### Finding the biaxial strain in the (111) plane at which ZnCuRh4O8 (F-43m) attains a chosen mean nearest-neighbour distance

Using PET-OMAD-S in UPET, I searched for the biaxial strain in the (111) plane at which the calculated mean nearest-neighbour distance of ZnCuRh4O8 (F-43m) equals 1.9797 Å to within 0.0010 Å. Calculations can be carried out only at the following settings: -3.6, -2.4, -1.2 and 0 %.

The initial calculation at 0 % resulted in 2.0031 Å. Given that stretching a crystal usually moves its atoms apart, and that the value so far was too high, the appropriate next setting was -2.4 %. At this setting I found 1.9874 Å. A linear estimate from the last two runs places the target near -3.6 %. I therefore ran at -3.6 %, the closest setting available, and obtained 1.9795 Å. With this value inside the tolerance, I stopped the search after three runs in total.